The biaxial strain in its plane is sought at which the electron affinity of CdI2 (single layer) reaches 3.50 eV, within 0.01 eV. This is answered by calculations with PBEsol+D3 in SIESTA 5.4.2. The runs are limited to -3, -1.5, 0, +1.5 and +3 %.

The starting point is 0 %. There, 3.57 eV is found. This result is too high. To find the direction, a second run is needed. At +1.5 %, it gives 3.62 eV. The last two runs are joined by a straight line. It meets the target at about −2.1 %. At −1.5 %, the nearest setting, 3.53 eV is found. By a linear estimate, about −2.5 % is needed. This is rounded to −3 %. There, 3.49 eV is obtained. With this, the tolerance is met after four runs. No further runs are made.